# Searching films that contain lithium for a given electron affinity

The task is to pick, from 11 films that contain lithium, a crystal whose electron affinity is 0.690 eV, within 0.100 eV. The electron affinity is computed with LAK in VASP, one candidate after another. For the structures themselves, a relaxation with PBEsol was done first, and these calculations start from it. The band gap values below come from earlier calculations, one for each candidate.

```
candidate,crystal structure,film,band gap (eV)
LiCl(001),rock salt,12.8 Å,6.8
LiNbO3(001),C2/c,19.6 Å,3.0
LiGaO2(100),Pna2_1,13.5 Å,2.6
LiAg2BrCl2(11-20),P3m1,3.8 Å,3.2
LiCoO2(11-20),R-3m,8.4 Å,0.5
LiInTe2(11-20),P3m1,9.0 Å,1.7
Li4NF(001),I4_1/a,7.4 Å,0.9
LiI(001),rock salt,11.8 Å,5.2
Li3ICl2(100),I4/mmm,11.6 Å,3.7
LiH(110),rock salt,18.3 Å,3.8
LiCuO2(100),C2/m,12.5 Å,0.7
```

Among films that contain lithium, the earlier results show a trend: a larger band gap mostly comes with a smaller electron affinity. This tells us where to look.

1. The first candidate, LiH(110), gives 0.885 eV.
2. Too high, so the next choice is LiI(001), whose band gap is larger at 5.2 eV. The result is 1.128 eV.
3. With LiI(001) the value went the wrong way, contrary to the expected trend. The band gap clearly does not determine everything. Since the result is too high, I moved to a crystal with a larger band gap, namely LiCl(001) (6.8 eV), which gives 0.741 eV.

So this is the one, and the search ends after three runs.